# Tuning the lattice parameter b of O (C2/m) by pressure

This search concerned the pressure needed for O (C2/m) to reach a lattice parameter b of 5.7888 Å, within 0.0200 Å. The lattice parameter b was calculated with r2SCAN+D3(BJ), using VASP. Runs could be performed only at 0, 1.5, 3, 4.5 and 6 GPa.

The first run, at 0 GPa, gave 5.9215 Å. At this stage the result was too high. It is known that pressure usually shortens the lattice parameters, so the search moved to 1.5 GPa. There the value was 5.7896 Å. The result lay within the tolerance of the target, so the search for 5.7888 Å was complete after two runs.